**Looking through films that contain nitrogen for a suitable minimum direct gap**

The question here is which of 9 films that contain nitrogen has a minimum direct gap of 2.040 eV, within 0.090 eV. The minimum direct gap is calculated one candidate at a time with r2SCAN+D4 in the unnamed plane-wave code. The table below lists the mean nearest-neighbour distance of each candidate, taken from earlier calculations.

```json
[
  {"candidate": "In3P2N(11-20)", "crystal structure": "P3m1", "film": "7.9 Å", "mean nearest-neighbour distance (Å)": 2.3147},
  {"candidate": "CsCN(010)", "crystal structure": "Amm2", "film": "11.5 Å", "mean nearest-neighbour distance (Å)": 1.8660},
  {"candidate": "AlN(11-20)", "crystal structure": "wurtzite", "film": "4.7 Å", "mean nearest-neighbour distance (Å)": 1.8169},
  {"candidate": "Ga2PN(11-20)", "crystal structure": "P3m1", "film": "5.3 Å", "mean nearest-neighbour distance (Å)": 1.9973},
  {"candidate": "Sr2NF(001)", "crystal structure": "Fd-3m", "film": "5.3 Å", "mean nearest-neighbour distance (Å)": 2.4819},
  {"candidate": "Si3N4(0001)", "crystal structure": "P6_3/m", "film": "7.3 Å", "mean nearest-neighbour distance (Å)": 1.6707},
  {"candidate": "Al2BN3(100)", "crystal structure": "Cmc2_1", "film": "8.9 Å", "mean nearest-neighbour distance (Å)": 1.6807},
  {"candidate": "Zn2GaNO2(100)", "crystal structure": "Cmc2_1", "film": "4.8 Å", "mean nearest-neighbour distance (Å)": 1.8949},
  {"candidate": "Ga5AsP3N(100)", "crystal structure": "Imm2", "film": "7.5 Å", "mean nearest-neighbour distance (Å)": 2.2149}
]
```

Earlier results for films that contain nitrogen show that those with a larger mean nearest-neighbour distance mostly have a lower value of the minimum direct gap. This was used to guide the choice of candidates.

1. The search starts with Ga2PN(11-20), which gives 1.609 eV.
2. This is too low, so the next candidate has a smaller mean nearest-neighbour distance: Zn2GaNO2(100), with 1.8949 Å. It gives 2.050 eV.

The result is within the tolerance, which means this crystal is the answer, found after two runs.